Target: a minimum direct gap of 0.158 eV within 0.010 eV for Si7Ge3 (Imm2). Variable: biaxial strain in the (001) plane. Calculations: PBEsol, GPAW. Only the settings -1.6, -0.8, 0, +0.8 and +1.6 % are available for calculation.

At 0 %, the first run gives 0.325 eV.

Above the target, with no direction known from a single run. Run 2, at -0.8 %: 0.357 eV.

The last step went the wrong way, so +1.6 %, on the other side, is next. It gives 0.159 eV.

This is close enough to the target, and the search ends here after three runs.

Each run described above appears below, listed in the order it was made.

<table>
<tr><th>strain (%)</th><th>minimum direct gap (eV)</th></tr>
<tr><td>0</td><td>0.325</td></tr>
<tr><td>-0.8</td><td>0.357</td></tr>
<tr><td>1.6</td><td>0.159</td></tr>
</table>